For ZrHfO4 (Pmmn) we seek the biaxial strain in the (001) plane that brings its effective electron mass to 0.927 mₑ, allowing a tolerance of 0.006 mₑ. The calculations are run with PBE in CP2K 2026.2. The settings at which a run can be made are -1.6, -0.8, 0, +0.8 and +1.6 %, and none besides.

At -0.8 % the calculation gives 1.013 mₑ. Since the result is too high and its trend is not yet known, a second calculation is carried out at +0.8 %, giving 0.952 mₑ.

The straight line through the last pair of points crosses the target at about +1.46 %, so the next run is at +1.6 %, the nearest setting. It yields 0.926 mₑ. This meets the target of 0.927 mₑ within the tolerance, and the search ends after three runs.